Among 10 films that contain fluorine, the workflow searches for one with a surface energy of 0.26 J/m² within 0.01 J/m². The surface energy is obtained from SevenNet-l3i5 calculations in SevenNet 0.13.0, one candidate at a time.

Before the search begins, the mean nearest-neighbour distance of each candidate is taken from earlier calculations and listed in the table that follows.

```
candidate      crystal structure    film  mean nearest-neighbour distance (Å)
MgZnF4(100)                 Cmmm  10.1 Å                               2.0016
KNaF2(11-20)                R-3m   8.7 Å                               2.3750
Cs2YAgF6(110)              Fm-3m  10.0 Å                               2.3944
ZnPbPF(100)               P4/nmm   4.0 Å                               2.3234
CaF2(010)                   Pnma   3.6 Å                               2.2542
MgF2(110)                 rutile  13.1 Å                               1.9781
SrMgF4(010)               Cmc2_1  14.7 Å                               2.0701
CaCdF4(100)                 C2/m   6.2 Å                               2.3525
KYF4(11-20)                 R-3m   8.1 Å                               2.2713
VF2(001)                  rutile   6.6 Å                               2.0520
```

Previous results for films that contain fluorine point to a common trend, in which candidates with a larger mean nearest-neighbour distance mostly have a lower surface energy. This trend is used to pick the next candidate. The search begins with MgZnF4(100), which gives 0.48 J/m². Since the value is too high, a candidate with a larger mean nearest-neighbour distance is chosen next. This is CaF2(010), whose mean nearest-neighbour distance is 2.2542 Å, and its result is 0.26 J/m². With 0.26 J/m², CaF2(010) meets the target, and no further candidates need to be calculated.